At which biaxial strain in the (11-20) plane does Mg2ZnCdO4 (P3m1) attain a band gap of 1.064 eV, within 0.008 eV? The question was addressed by a series of r2SCAN calculations in VASP. These calculations start from structures relaxed with a different method, PBE. The runs are restricted to the settings 0, +1.2, +2.4 and +3.6 %.

The first run, at 0 %, gave 1.164 eV.
A value that was too high was obtained with the first run, which used an extreme setting. Settings on one side only are left to be tried. +1.2 % was run next and yielded 1.119 eV.
From a straight line through the last two points, the target is expected at approximately +2.7 %, so the nearest available setting, +2.4 %, was used next, giving 1.067 eV.
The required value of 1.064 eV is reproduced within the tolerance. No further settings were tried.

The runs are summarised below in chronological order.

| strain (%) | band gap (eV) |
|---|---|
| 0 | 1.164 |
| 1.2 | 1.119 |
| 2.4 | 1.067 |